**A target Young's modulus among crystals of space group P4/mmm**

To find which of 10 crystals of space group P4/mmm has a Young's modulus of 222.0 GPa within 6.0 GPa, we run MACE-MPA-0 calculations in MACE 0.3.16, one candidate at a time.

The mean nearest-neighbour distance of every candidate is already known from earlier calculations. The table below collects these values.

| candidate | mean nearest-neighbour distance (Å) |
|---|---|
| Ba2ZrSnO6 | 2.2723 |
| LuMnHg2 | 2.9748 |
| CaMnPBr | 2.7013 |
| TaAl2Rh | 2.7548 |
| Sr2ZrSnO6 | 2.2320 |
| Ca2ZrTiO6 | 2.1438 |
| Y3Zn2Ag | 3.1085 |
| EuHfSO2 | 2.3292 |
| SrAsNO2 | 2.1122 |
| ZrGeN2 | 2.2731 |

Looking at earlier results for crystals of space group P4/mmm, a larger mean nearest-neighbour distance usually comes with a lower Young's modulus. The search makes use of this.

1. We begin with CaMnPBr, whose Young's modulus comes out as 74.4 GPa.
2. Too low, so a smaller mean nearest-neighbour distance is called for. The next choice is SrAsNO2, at 2.1122 Å, and it yields 250.3 GPa.
3. A straight line through the last two results puts the target at a mean nearest-neighbour distance of about 2.2070 Å. Of the remaining candidates, Sr2ZrSnO6 (2.2320 Å) comes closest, and it gives 210.4 GPa.
4. A linear estimate from the last two results points to a mean nearest-neighbour distance near 2.1972 Å. The nearest remaining candidate is Ca2ZrTiO6, at 2.1438 Å, which yields 220.1 GPa.

It therefore matches the target of 222.0 GPa, and the search is complete.